The question here is at which pressure the band gap of ZnCdSeS (P3m1) reaches 0.753 eV, within 0.008 eV. We answer it with PBE calculations in VASP. Only the settings 0, 1, 2 and 4 GPa were available for the runs.

At 0 GPa, the starting point, the result is 0.686 eV. With the first run at the extreme setting and its value too low, there is no room to move outward. The search proceeds with 2 GPa and obtains 0.732 eV.

That moved in the right direction, though not far enough. Continuing to 4 GPa gives 0.772 eV. The target of 0.753 eV lies between the results for 2 GPa and 4 GPa. These are neighbouring settings, and neither is within the tolerance, so the search stops without a match. Of the two, 4 GPa is closer, at 0.772 eV. Drawing a straight line between the results, the target would be reached at about 3.0 GPa.